For NaTiSeS (Pmm2), we search for the biaxial strain in the (001) plane that gives a mean nearest-neighbour distance of 2.4381 Å within 0.0007 Å. The calculations use LDA in VASP 6.6.1. The available settings are 0, +1, +2 and +3 %, and no others.

The search begins at 0 %, where the result is 2.4250 Å. The value so far is too low. Since stretching a crystal usually moves its atoms apart, the next run moves to +2 %, which gives 2.4340 Å. A straight line through the last two runs reaches the target at about +2.9 %. The nearest available setting is +3 %, and it gives 2.4385 Å. This value, 2.4385 Å at +3 %, falls within the tolerance, so three runs suffice to reach 2.4381 Å.